The task is to find the pressure at which In5Ni2Ag2Bi (P3m1) has a mean nearest-neighbour distance of 2.790 Å. A deviation of 0.001 Å is allowed. Each run is a calculation with PET-OMat-S, done in UPET. The allowed settings are 0, 0.5, 1, 1.5 and 2 GPa. We cannot run a calculation at any other setting.

At 0 GPa, the first calculation gives 2.796 Å.

The value so far is too high. We know that pressure usually brings the atoms closer together. So the next setting is 0.5 GPa, on the side this points to. It gives 2.790 Å.

The result lies within the tolerance. We are done after two runs.